We search 11 crystals that contain selenium for a density of 3.84 g/cm³ within 0.10 g/cm³, running r2SCAN+D3(BJ) in VASP for one candidate after another.

Known values of the mean atomic mass for the candidates:

| candidate | structure | mean atomic mass (u) |
|---|---|---|
| Mo2TeSe2S | P2_1/m | 84.9 |
| ZrHfTi2Se8 | P2/m | 83.1 |
| ScNbTe2Se2 | P-6m2 | 91.8 |
| Ge4Se7S | Pm | 72.9 |
| ReMoSeS3 | Pm | 76.2 |
| ReTeSe | P6_3mc | 130.9 |
| Al2SeS | R3m | 41.2 |
| Sb8Se9 | R-3m | 99.1 |
| CuSe | P4/nmm | 71.3 |
| LiGeBSe4 | I-4 | 58.0 |
| SiSeS | P3m1 | 46.4 |

In earlier results for crystals that contain selenium, the density is mostly higher where the mean atomic mass is higher. The search relies on this within these crystals.

For Al2SeS, the first candidate, the calculated density is 2.95 g/cm³. Since the value is too low, we choose LiGeBSe4, whose mean atomic mass is higher at 58.0 u. The result is 4.37 g/cm³. A straight line through the two latest results suggests a mean atomic mass of about 51.7 u. The next run is for SiSeS, at 46.4 u, and gives 3.90 g/cm³. This crystal matches the target of 3.84 g/cm³, and the search ends after three runs.